We are given 10 crystals that contain titanium. We look for one whose volume per atom equals 10.93 Å³ to within 0.70 Å³. Each candidate is calculated separately with r2SCAN in VASP 6.6.1. We already have the mean atomic mass for each crystal. It is shown in the table.

| candidate | structure | mean atomic mass (u) |
|---|---|---|
| TiSe | zinc blende | 63 |
| TiO2 | Pbca | 27 |
| Ti3C2 | P-3m1 | 34 |
| TiH2 | Pn-3m | 17 |
| TiAl3 | P1 | 32 |
| Ti2O | P6_3/mmc | 37 |
| TiTe2 | CdI2 type | 101 |
| TiSe2 | CdI2 type | 69 |
| TiO2 | fluorite | 27 |
| TiTe2 | rutile | 101 |

For crystals that contain titanium, earlier results link the mean atomic mass to the volume per atom. A higher mean atomic mass mostly comes with a larger volume per atom. The search follows this trend.

First we take TiH2. Its volume per atom is 9.80 Å³.

The result falls short of the target. The next candidate should have a higher mean atomic mass. We take TiO2 (Pbca), whose mean atomic mass is 27 u, and obtain 10.77 Å³.

That is close enough to 10.93 Å³. This crystal is our answer.